### A target maximum zone-centre phonon frequency without LO shift among crystals of the CsCl type

The question is which of 11 crystals of the CsCl type reaches a maximum zone-centre phonon frequency without LO shift of 193 cm⁻¹, to within 6 cm⁻¹. Each candidate is calculated separately with PBEsol, using VASP 6.6.1.

The table below lists the bulk modulus for each candidate. These values come from earlier calculations.

<table>
<tr><th>candidate</th><th>bulk modulus (GPa)</th></tr>
<tr><td>ScAg</td><td>92</td></tr>
<tr><td>KCl</td><td>22</td></tr>
<tr><td>ScAu</td><td>117</td></tr>
<tr><td>ScNi</td><td>120</td></tr>
<tr><td>TiBe</td><td>131</td></tr>
<tr><td>ScRh</td><td>154</td></tr>
<tr><td>BaCd</td><td>24</td></tr>
<tr><td>ScCu</td><td>97</td></tr>
<tr><td>ScCd</td><td>77</td></tr>
<tr><td>CuIr</td><td>270</td></tr>
<tr><td>RuSi</td><td>279</td></tr>
</table>

Earlier results for crystals of the CsCl type show that those with a higher bulk modulus mostly have a higher maximum zone-centre phonon frequency without LO shift. This rule guides the choice of the next candidate.

Starting with ScCd, we obtain 178 cm⁻¹. To raise the result, we choose a higher bulk modulus. The candidate ScAg (92 GPa) gives 168 cm⁻¹. ScAg gives a result further from the target, although the rule of thumb suggested otherwise. Other factors besides the bulk modulus play a role. The search continues. To raise the result, we choose a higher bulk modulus. The candidate ScAu (117 GPa) gives 151 cm⁻¹. Here the rule of thumb fails. The result for ScAu moved away from the target, so the bulk modulus is not the whole story. We keep searching. To raise the result, we choose a higher bulk modulus. The candidate ScRh (154 GPa) gives 198 cm⁻¹. The result for ScRh, 198 cm⁻¹, meets the target. In total, four runs were made.